This search looks for the volume per atom at which the pressure of Te (Pm-3m) comes to 7.6 GPa, within 0.6 GPa, using RPBE in VASP. The available runs cover 29.666, 32.363, 33.711, 35.06, 36.408 and 37.757 Å³ and no other settings.

Starting at 32.363 Å³, the calculation gives 1.9 GPa. The value so far is too low. Since a smaller volume means a higher pressure, the search moves to 29.666 Å³, which gives 7.8 GPa. That is within the tolerance, which ends the search after two runs. Interpolated between the runs, exactly 7.6 GPa lies at roughly 29.76 Å³.